## Finding the strain along [11-20] under uniaxial stress at which MoC (WC type) reaches a target density

To find the strain along [11-20] under uniaxial stress that gives MoC (WC type) a density of 8.688 g/cm³ (within 0.007 g/cm³), I ran a series of PBE calculations in VASP 6.6.1. Of all the settings one might want, only -1.5, -0.75, 0, +0.75 and +1.5 % can actually be computed.

Starting at 0 %, the calculation gives 8.627 g/cm³. The value so far is too low. Since stretching a crystal usually lowers its density, the next setting to try is -0.75 %, which gives 8.665 g/cm³. Fitting a straight line to the last two runs gives roughly -1.20 %. Taking the nearest available setting, -1.5 %, the result is 8.702 g/cm³. The search ends without a match. Settings -1.5 % and -0.75 % are neighbours, and their results bracket 8.688 g/cm³, yet both fall outside the tolerance. Of the two, -1.5 % comes closest at 8.702 g/cm³. Interpolating linearly between them puts the target at roughly -1.22 %.